We looked for the biaxial strain in the (001) plane at which the volume per atom of SiGe (zinc blende) comes to 21.500 Å³, give or take 0.040 Å³. All runs were done with Tersoff in LAMMPS. We only have calculations at -1.6, -0.8, 0, +0.8 and +1.6 %, so those are the settings to choose from.

Starting at 0 %, we get 21.272 Å³. So far the result is too low. We know that stretching a crystal usually gives it more volume, so the search moves to +1.6 %. That run gives 21.673 Å³. The last two points, joined by a straight line, hit the target at about +0.91 %. At +0.8 %, the nearest setting on offer, the result is 21.473 Å³. That is within the tolerance, so the search stops here.

To keep track, the runs above are listed again in the table, in the same order in which they were made.

```
strain (%)	volume per atom (Å³)
0	21.272
1.6	21.673
0.8	21.473
```